The aim is the pressure at which the lattice parameter c of ZnSn2Pb3S6 (P4mm) comes to 17.12 Å, within 0.01 Å. The runs use PBEsol in SIESTA 5.4.2. The accessible settings are limited to 0, 0.5, 1 and 1.5 GPa.

At 0 GPa, the first run yields 17.19 Å. It is known that pressure usually shortens the lattice parameters. The value so far is too high, so the search continues with 0.5 GPa, which yields 17.14 Å. Right direction, not far enough. The run at 1 GPa gives 17.09 Å. The search ends without a match. The neighbouring settings 0.5 GPa and 1 GPa give results on either side of 17.12 Å, both outside the tolerance. 0.5 GPa comes closest, with 17.14 Å. Linear interpolation puts the target at about 0.70 GPa.